## Matching a wanted volume per atom for In2PTe (Imma) by adjusting the pressure

Question: at which pressure does the volume per atom of In2PTe (Imma) reach 22.8 Å³, within 0.2 Å³? We answer it with calculations using r2SCAN+D3(BJ) in VASP 6.6.1. The available settings are 0, 2, 4, 6 and 8 GPa. There are no runs at any other setting.

We start at 0 GPa. That gives 26.8 Å³.

We know that pressure lowers the volume per atom. With the current value too high, that points to 2 GPa, and the run there gives 25.3 Å³.

A linear estimate from the last two runs gives about 5.3 GPa. The closest available setting is 6 GPa, and it gives 23.4 Å³.

On a straight line through the last two results, the target sits at about 7.3 GPa. At 8 GPa, the nearest setting, we get 22.8 Å³.

That is close enough to 22.8 Å³, within the tolerance, so the search ends after four runs.